The search covers 13 crystals that contain gallium and looks for an effective electron mass of 0.478 mₑ ± 0.060 mₑ. Each candidate gets its own r2SCAN calculation in VASP. A prior relaxation with PBE supplies the structures used here. The table lists the minimum direct gap of every candidate, taken from earlier calculations.

| candidate | structure | minimum direct gap (eV) |
|---|---|---|
| Mg2ScGa3O8 | Cm | 3.09 |
| GaAl3As4 | P-43m | 1.55 |
| Sc2AlGaO6 | R3 | 5.17 |
| GaInO3 | R-3c | 1.84 |
| Li2AlGaO4 | C2/m | 5.51 |
| Y3GaO6 | R3 | 4.80 |
| Al2Ga5As5P2 | R3m | 1.09 |
| Y2GaInO6 | P-6m2 | 2.98 |
| ScAlGa2O6 | R3 | 4.60 |
| La2AlGaO6 | R-3 | 4.98 |
| Ga2B3PN4 | Imm2 | 1.25 |
| YGaBN3 | P3m1 | 1.54 |
| MnGa2O4 | spinel | 1.60 |

For crystals that contain gallium, earlier results link a larger minimum direct gap to a larger effective electron mass in most cases. The search uses this to pick candidates. We start with Al2Ga5As5P2. Its effective electron mass comes out as 0.089 mₑ. The result stays under the target. The next candidate, GaInO3, has a larger minimum direct gap (1.84 eV) and gives 0.183 mₑ. The last two results, joined by a straight line, call for a minimum direct gap near 4.19 eV. Among the candidates left, ScAlGa2O6 at 4.60 eV comes nearest and gives 0.387 mₑ. The value is too low. Next comes Y3GaO6, with a larger minimum direct gap of 4.80 eV, and it gives 0.468 mₑ. That is within the tolerance, so this crystal is the one sought. The search stops here.